We searched 9 films that contain silicon for a work function of 3.7 eV (tolerance 0.1 eV), calculating one candidate after another with PBEsol in VASP.

For each candidate, the mean nearest-neighbour distance from earlier calculations is as follows:

```
candidate       crystal structure    film  mean nearest-neighbour distance (Å)
WSiGe(110)                   I4mm   4.6 Å                               2.5328
NiPtSi2(010)               Pmn2_1  10.7 Å                               2.3288
Pt2Si(100)                 I4/mmm   3.9 Å                               2.4096
TiWSi2Ge2(100)                 C2   8.3 Å                               2.5280
CoNiIrSi6(100)               I4mm   5.7 Å                               2.2947
PtIrSi2(010)               Pmc2_1  12.0 Å                               2.3809
HfTaSi(010)                  Pnma   3.6 Å                               2.5840
Ta2WMoSi8(010)               Cmm2   4.0 Å                               2.4912
PtSi(100)                    Pnma  16.8 Å                               2.3988
```

For films that contain silicon, earlier results show that a larger mean nearest-neighbour distance mostly goes with a smaller work function. The choice of candidate follows this.

1. We began with PtSi(100), which gives 5.1 eV.
2. Too high. A larger mean nearest-neighbour distance should help, so HfTaSi(010) (2.5840 Å) comes next, giving 3.7 eV.

That identifies the crystal sought, and no further candidates are needed.